**Target band gap within crystals of space group C222 that contain oxygen**

Among 10 crystals of space group C222 that contain oxygen, one with a band gap of 3.6 eV within 0.2 eV is sought. LDA calculations in GPAW 26.7.0, one candidate at a time. Geometries come from a relaxation with PBEsol. Already known mean atomic mass per candidate:

```
candidate  mean atomic mass (u)
TiSi2O6                    22.2
HfSi2O6                    36.7
SnC2O6                     26.5
Si2SnO6                    30.1
WSi2O6                     37.3
ZrSi2O6                    27.0
Hf2TiVO8                   48.6
Ti2SnO6                    34.5
TaNb3O8                    49.0
Nb3VO8                     38.1
```

The search is guided by earlier results for crystals of space group C222 that contain oxygen: where the mean atomic mass is higher, the band gap is mostly smaller. The first candidate, Hf2TiVO8, gives 0.0 eV. Since the target is undershot, the next candidate is Ti2SnO6, whose mean atomic mass is lower at 34.5 u, and it returns 3.5 eV. Match found after two runs: this crystal meets 3.6 eV within tolerance.